Finding a crystal among films that contain silicon that has the wanted ionisation energy

Question: which of 12 films that contain silicon reaches an ionisation energy of 3.59 eV, to within 0.10 eV? Candidates are run one after another with LDA in VASP. The mean nearest-neighbour distance of every candidate is already known from earlier calculations:

| candidate | crystal structure | film | mean nearest-neighbour distance (Å) |
|---|---|---|---|
| MgSiO3(001) | Pnma | 4.7 Å | 1.762 |
| Si6AsN5O3(110) | – | 14 Å, As at the surface | 1.701 |
| Mg4SiGe(101) | P4/mmm | 7.2 Å | 2.679 |
| LiSi2N3(110) | Cmc2_1 | 9.1 Å | 1.731 |
| Si6SbN5O3(110) | – | 14 Å, Sb at the surface | 1.716 |
| Si3N4(0001) | P6_3/m | 7.2 Å | 1.673 |
| Si3F(0001) | – | 10 Å, H-capped, F at the surface | 1.975 |
| SiPbC2(11-20) | P3m1 | 6.8 Å | 1.917 |
| Si3Cl(0001) | – | 10 Å, H-capped, Cl at the surface | 2.199 |
| Ag2HgSiTe4(100) | I-42m | 15.5 Å | 2.590 |
| Ti2Ni2SiGe(100) | Pmn2_1 | 3.6 Å | 2.305 |
| NaAlSi(100) | P4/nmm | 8.1 Å | 2.656 |

The choice is guided by earlier results for films that contain silicon, where the ionisation energy is mostly lower when the mean nearest-neighbour distance is larger. A first calculation for Si3N4(0001) gives an ionisation energy of 5.99 eV. Since that is too high, we pick NaAlSi(100), whose mean nearest-neighbour distance is larger at 2.656 Å. Its result is 3.50 eV. This crystal is the one we were after, and the search ends.